Memo: which of the crystals of space group R-3m that contain nitrogen meets the wanted band gap

The question is which of 13 crystals of space group R-3m that contain nitrogen has a band gap of 0.73 eV, within 0.05 eV. I calculate the band gap with r2SCAN in VASP 6.6.1, one candidate at a time. Before these calculations, all structures had been relaxed with PBEsol. Known values of the mean atomic mass for all candidates:

\begin{tabular}{lr}
\hline
candidate & mean atomic mass (u) \\
\hline
Y4AlN5 & 45.26 \\
Sc2Al2GaN5 & 28.36 \\
ScAl2GaN4 & 28.08 \\
RuWN2 & 78.23 \\
B2PN & 16.65 \\
NbMoN2 & 54.22 \\
Zr3Mo2N5 & 53.56 \\
YSc2InN4 & 43.71 \\
TiNb6N7 & 50.24 \\
Nb2NO & 53.95 \\
ZrRuN2 & 55.08 \\
YGa4N5 & 43.78 \\
Sc4InN5 & 36.47 \\
\hline
\end{tabular}

Earlier results for crystals of space group R-3m that contain nitrogen show that those with a higher mean atomic mass mostly have a smaller band gap. This relation guides the choice among the candidates.

I began with Sc2Al2GaN5. Its band gap comes out as 1.05 eV.

Above the target, so next comes Sc4InN5, whose mean atomic mass is higher at 36.47 u. It gives 0.84 eV.

Linear estimate from the last two results: a mean atomic mass of about 40.72 u. Nearest remaining candidate: YSc2InN4, with 43.71 u. Result: 1.11 eV.

Contrary to the rule, YSc2InN4 ends up further from the target. Mean atomic mass does not decide everything, and the search goes on. Since the result is above the target, I picked a crystal with a higher mean atomic mass: Zr3Mo2N5, at 53.56 u. It gives 0.00 eV.

A straight line through the last two results puts the target at a mean atomic mass of about 47.08 u. Of the remaining candidates, Y4AlN5 comes nearest (45.26 u), and it gives 0.70 eV.

The result meets the target value 0.73 eV, so this is the crystal I was looking for.